The task is to find, among 11 crystals of space group Pmmm, a crystal with a band gap of 1.784 eV, within 0.090 eV. Candidates are calculated one after another with PBEsol in SIESTA. The geometries entering these calculations come from an earlier relaxation with r2SCAN.

The mean atomic mass is already known for each candidate and is listed below.

| candidate | mean atomic mass (u) |
|---|---|
| Pb4SeS3 | 125.5 |
| LiLaCdSb2 | 100.4 |
| ZrHfO4 | 55.6 |
| ZrGeO4 | 38.0 |
| Co2PtRuSi8 | 53.2 |
| HfTi2TaSi4 | 70.9 |
| HfTiO4 | 48.4 |
| Hf2NbVC4 | 68.6 |
| ZrTiO4 | 33.8 |
| SiGe3O8 | 31.2 |
| TiAl2NiCu4 | 51.8 |

Earlier results for crystals of space group Pmmm show that those with a higher mean atomic mass mostly have a smaller band gap. This guides the choice of the next candidate.

For ZrGeO4, taken first, the result is 0.792 eV. The value is below the target, which points to a lower mean atomic mass. Accordingly, SiGe3O8 (mean atomic mass 31.2 u) is calculated and gives 2.183 eV. The last two results indicate, by a linear estimate, a mean atomic mass of roughly 33.2 u. Among those left, ZrTiO4 with 33.8 u is nearest, and its result is 1.847 eV. This crystal is therefore the one that was sought, and the search ends here.